Finding the strain along [11-20] under uniaxial stress at which Ga2InN3 (P6_3mc) reaches a given minimum direct gap

Our task is to locate the strain along [11-20] under uniaxial stress that brings the minimum direct gap of Ga2InN3 (P6_3mc) to 0.51 eV, within 0.01 eV, by means of PBEsol calculations in Quantum ESPRESSO 7.5. Calculations are available only at the following settings: 0, +1, +2 and +3 %.

The calculation at 0 %, our starting point, gives 0.57 eV. The first run was made at the extreme setting, and the value obtained is too high. Only settings on one side remain, so +2 % is taken next. It gives 0.51 eV. This agrees with the target within the tolerance, and the search concludes.